Which of the crystals of space group P4/nmm has the wanted longitudinal speed of sound

The longitudinal speed of sound of 10 crystals of space group P4/nmm is not yet known. One with 5.14 km/s, within 0.10 km/s, is wanted. They are calculated one at a time with PBEsol in the unnamed plane-wave code.

Earlier calculations provide the mean nearest-neighbour distance of every candidate. The table shows them.

```json
[
  {"candidate": "HfNbC2", "mean nearest-neighbour distance (Å)": 2.232},
  {"candidate": "WO3", "mean nearest-neighbour distance (Å)": 1.825},
  {"candidate": "TaNbN", "mean nearest-neighbour distance (Å)": 2.203},
  {"candidate": "ThCu2Si2", "mean nearest-neighbour distance (Å)": 2.523},
  {"candidate": "HfSiS", "mean nearest-neighbour distance (Å)": 2.578},
  {"candidate": "LaAuSb2", "mean nearest-neighbour distance (Å)": 3.010},
  {"candidate": "ThSeO", "mean nearest-neighbour distance (Å)": 2.622},
  {"candidate": "ThSb2", "mean nearest-neighbour distance (Å)": 3.154},
  {"candidate": "NbMo", "mean nearest-neighbour distance (Å)": 2.747},
  {"candidate": "TaSeN", "mean nearest-neighbour distance (Å)": 2.341}
]
```

Among crystals of space group P4/nmm, those with a larger mean nearest-neighbour distance mostly have a lower longitudinal speed of sound. Earlier results show this. The search uses it.

The first candidate is WO3. Its longitudinal speed of sound comes out at 6.63 km/s. The result lies above the target. Next is HfNbC2, with a larger mean nearest-neighbour distance of 2.232 Å. It gives 7.28 km/s. This is a step away from the target, contrary to the rule of thumb. The mean nearest-neighbour distance of HfNbC2 did not predict it well. The search continues. Since the result lies above the target, the next candidate has a larger mean nearest-neighbour distance. It is LaAuSb2, at 3.010 Å, and it gives 3.56 km/s. By a straight line through the last two results, the target lies near a mean nearest-neighbour distance of 2.680 Å. ThSeO comes closest among the rest (2.622 Å) and gives 4.76 km/s. A straight line through the last two results puts the target at a mean nearest-neighbour distance of about 2.499 Å. Of the candidates left, ThCu2Si2 is closest, at 2.523 Å. It gives 5.24 km/s. This is the crystal sought. The search took five runs.